**Lattice parameter a of In2O3 (R-3c) as a function of share of In replaced by Al**

This part of the data set records a search for the share of In replaced by Al that brings the lattice parameter a of In2O3 (R-3c) to 5.009 Å, to within 0.040 Å, using calculations with MACE-MPA-0 in MACE. The settings available for runs are 0, 25, 50, 75 and 100 %, and each run uses exactly one of them.

The first run, at 25 %, gives 5.374 Å. This is too high, and a single run does not show which way to move, so a second run is made at 50 %, which gives 5.193 Å. A linear estimate from the last two runs places the target near 75 %, so the next run is made at the nearest available setting, 75 %. It yields 4.995 Å. The run at 75 % gives 4.995 Å, which meets the target of 5.009 Å. In all, three runs were needed.